Pressure as a control on the change in volume per atom of GeSn (zinc blende)

I now ask what pressure brings the change in volume per atom of GeSn (zinc blende) to -5.49 %, allowing a tolerance of 0.30 %. To find out, I carried out a series of PET-OMat-S calculations in UPET. The available data are limited to the settings 1.5, 3, 4.5 and 6 GPa.

A first calculation at 4.5 GPa yields -7.80 %. This is too low. Since one run does not tell me in which direction to move, I made a second run at 1.5 GPa, which gives -3.04 %. From the last two runs, a linear estimate puts the target at roughly 3.0 GPa. At 3 GPa, the nearest available setting, the result is -5.56 %. That is close enough to -5.49 %, and the search is complete.

For reference, I collect every run from this section in the following table, in the order in which they were carried out.

```
pressure (GPa)  change in volume (%)
4.5                            -7.80
1.5                            -3.04
3                              -5.56
```